Which of 15 crystals that contain germanium had a density of 2.40 g/cm³, within 0.30 g/cm³? The density was calculated for one candidate at a time with AM05 in SIESTA. Each candidate's mean atomic mass was already available and is listed below.

| candidate | structure | mean atomic mass (u) |
|---|---|---|
| GeSn | zinc blende | 96 |
| SiGe4Pb3 | P-43m | 118 |
| Si2Ge | I-4m2 | 43 |
| PdPtSiGe | P2_1/m | 101 |
| GeSnAs2 | I-42d | 85 |
| Li4SiGeS6 | P1 | 27 |
| Co2Ni2Si3Ge | Pm | 49 |
| Na2GeO3 | Cmc2_1 | 28 |
| Zn3Ge | I4/mmm | 67 |
| Ge2CO6 | C222 | 28 |
| LiMgGa2Ge2 | P3m1 | 53 |
| NbWMo2Ge8 | Pmmm | 87 |
| Li2AuGe | F-43m | 71 |
| Si4Ge7Sn3 | R3m | 70 |
| Cd2GeSnO6 | R3 | 51 |

This rule held for crystals that contain germanium in earlier results: those with a higher mean atomic mass mostly had a higher density. It shaped the order of the search.

1. First came Co2Ni2Si3Ge, and its density turned out to be 6.84 g/cm³.
2. The value was too high, pointing to a lower mean atomic mass. The next candidate, Li4SiGeS6 with 27 u, gave 2.21 g/cm³.

This was the crystal in question, since its value lay within the tolerance of the target.